The task is to find, among 10 crystals that contain yttrium, a crystal with a density of states near the Fermi level of 0.22 states/eV per atom, give or take 0.03 states/eV per atom. We compute the candidates one by one with PBEsol in the unnamed code.

The table lists the volume per atom of each candidate from earlier calculations.

```
candidate         volume per atom (Å³)
Y4TaN5 (I4)                      13.34
Y6O (P-31m)                      26.40
YSi2 (I4/mmm)                    20.83
Y2V2AlSb (Amm2)                  21.16
YCu (CsCl type)                  20.08
YSi2 (R-3m)                      20.39
Y2Al3SiSn (Cm)                   20.42
YIn4N5 (I4/mmm)                  12.96
YCdGe (P6_3/mmc)                 21.41
Y5AuTe4 (I4/m)                   27.62
```

In crystals that contain yttrium, a higher density of states near the Fermi level mostly goes with a larger volume per atom, according to earlier results. This guides the search.

The search begins with Y6O. The result is 1.40 states/eV per atom. This is too high, so we pick a crystal with a smaller volume per atom: YIn4N5, at 12.96 Å³. It gives 0.12 states/eV per atom. The linear estimate is a volume per atom of about 14.01 Å³. The closest remaining candidate is Y4TaN5, at 13.34 Å³, which gives 0.23 states/eV per atom. This crystal is the one we were looking for.